Using SevenNet-0 in SevenNet 0.13.0, I compute the density of one candidate after another among 12 crystals with the Heusler structure until one is at 7.9 g/cm³ to within 0.3 g/cm³. Candidates with their mean atomic mass, known in advance:

| candidate | mean atomic mass (u) |
|---|---|
| LiMnPd2 | 68.68 |
| FeCo2Pb | 95.23 |
| GaPt2Re | 161.52 |
| Li2CdSn | 61.25 |
| NbAlFe2 | 57.89 |
| MnGaCo2 | 60.63 |
| MnGaNi2 | 60.51 |
| MnPd2Sb | 97.38 |
| LiPd2Bi | 107.19 |
| Li2CdSi | 38.59 |
| LiSc2Rh | 49.94 |
| MgFeCo2 | 49.50 |

Among crystals with the Heusler structure, a higher mean atomic mass has mostly gone with a higher density in earlier results, so I let that guide the choice.

I started with LiPd2Bi and got 10.0 g/cm³. The result is above the target, so I picked FeCo2Pb, with a lower mean atomic mass of 95.23 u. Result: 11.3 g/cm³. Against the rule of thumb, FeCo2Pb took the result further from the target, which shows the mean atomic mass is not all that matters. To bring the value down I chose Li2CdSn, whose mean atomic mass of 61.25 u is lower. Its result is 5.3 g/cm³. Linear estimate: mean atomic mass about 75.97 u. Nearest remaining: LiMnPd2, 68.68 u. Result: 7.9 g/cm³. Close enough to 7.9 g/cm³. This is the one.